The question here is which of 9 crystals of space group C2/m has a minimum direct gap of 0.875 eV, to within 0.070 eV. I calculated the minimum direct gap of the candidates one after another with r2SCAN+D4, using VASP 6.6.1. For all candidates the mean atomic mass is available beforehand. I list it in the following table.

```
candidate,mean atomic mass (u)
Bi2Sb2Te3Se3,128.12
BiBr,144.44
As2Se3,77.35
InSe,96.90
AlSe,52.98
MgZnO2,30.42
BiI,167.94
SbBr3,90.37
BiCl,122.22
```

The choice of candidates was guided by earlier results for crystals of space group C2/m, in which a higher mean atomic mass was mostly accompanied by a smaller minimum direct gap.

My first calculation was for MgZnO2, giving 3.071 eV. That is too high. Moving to a higher mean atomic mass, I calculated BiCl, whose mean atomic mass is 122.22 u, and found 0.846 eV. This matches the target of 0.875 eV within the tolerance, so the search ended here after two runs.